The elastic constant C13 of crystals of space group P4/mmm that contain silver: selection of a crystal with the wanted value

Among 11 crystals of space group P4/mmm that contain silver, one with an elastic constant C13 of 78.3 GPa within 3.0 GPa is searched for. Each candidate is calculated in turn with PET-OMAD-S using UPET 0.3.1. From previous calculations, the formation energy is available for each candidate. These values are given below.

| candidate | formation energy (eV/atom) |
|---|---|
| AgAu | -0.0580 |
| Ta2Al5Ag | -0.1300 |
| GaAgTeSe | -0.1601 |
| AlAg | -0.0326 |
| InAg6Sn | -0.0420 |
| CsAg4Se3 | -0.3012 |
| Mg3Ag2P2S | -0.5170 |
| Al4CuAg | 0.0793 |
| LiAgSe | -0.3861 |
| Cu2AgPd | -0.0314 |
| TiGa2Ag | -0.3262 |

The choice is guided by a trend seen in earlier results for crystals of space group P4/mmm that contain silver: the formation energy and the elastic constant C13 mostly rise together. The search starts with Mg3Ag2P2S, for which 57.7 GPa is obtained. This is too low, so a crystal with a higher formation energy is taken next: LiAgSe, with -0.3861 eV/atom. It gives 11.2 GPa. The result for LiAgSe moved away from the target, against the rule of thumb, so the formation energy is not all that counts. The search is continued. Since the value is too low, AgAu is calculated next for its higher formation energy of -0.0580 eV/atom. The result is 114.3 GPa. The linear estimate based on the last two results is a formation energy of -0.1726 eV/atom. GaAgTeSe, with -0.1601 eV/atom, is the closest candidate left, and 34.5 GPa is obtained. From a straight line through the two latest results, a formation energy of about -0.1041 eV/atom is expected. Of the remaining crystals, Ta2Al5Ag (-0.1300 eV/atom) is nearest, giving 80.0 GPa. This crystal is therefore the one that was sought, and the search ends.